Question: which of 15 crystals that contain beryllium has a band gap of 4.8 eV, within 0.2 eV? The band gap is calculated for one candidate at a time, with r2SCAN in VASP 6.6.1. The crystal structures were relaxed beforehand with PBE. For each candidate the table gives the mean atomic mass, which is known beforehand.

| candidate | mean atomic mass (u) |
|---|---|
| CaBe3O4 (P-62c) | 16 |
| BaBeS4 (P2_1/c) | 46 |
| BeNiCu2 (P4/mmm) | 49 |
| CaBe2AsP (C2/m) | 33 |
| BeO (wurtzite) | 13 |
| BeNiO2 (P3m1) | 25 |
| Zn2BeHg2Te5 (R3m) | 118 |
| CaBe2P2 (P-3m1) | 24 |
| K4BeP2 (R-3m) | 32 |
| Mg3BeO4 (Cm) | 18 |
| Be3PbO4 (P-62c) | 37 |
| Mg2BeHg2Te5 (R3m) | 110 |
| Be3Cd3Se5S (P3m1) | 66 |
| BaBe3O4 (P-62c) | 29 |
| Be2HgS3 (P6_3mc) | 52 |

Guide for the choice: in earlier results for crystals that contain beryllium, a higher mean atomic mass mostly comes with a smaller band gap. Starting with BaBeS4, the band gap comes out at 1.1 eV. The result is below target. Next comes BeO, whose mean atomic mass is lower at 13 u, and it gives 8.3 eV. The last two results, joined by a straight line, point to a mean atomic mass of about 29 u. Taking BaBe3O4, at 29 u, gives 4.7 eV. This is the crystal that was looked for, so the search stops here.